This search looks for the share of Ni replaced by Co that brings the lattice parameter c of NiPd (R-3m) to 12.741 Å (tolerance 0.002 Å). Calculations use MACE-MPA-0 in MACE 0.3.16. The available settings are limited to 0, 6.25, 12.5 and 25 %, and the answer must be sought among these.

We started at 12.5 % and got 12.749 Å. Too high so far. To see which direction helps, a second run at 25 %: 12.772 Å. Going by a linear estimate, about 8.2 %. The nearest setting is 6.25 %, giving 12.742 Å. Close enough to 12.741 Å, so we're done.

For the record, every run described so far is listed below in the order it was done.

```
share replaced (%),c (Å)
12.5,12.749
25,12.772
6.25,12.742
```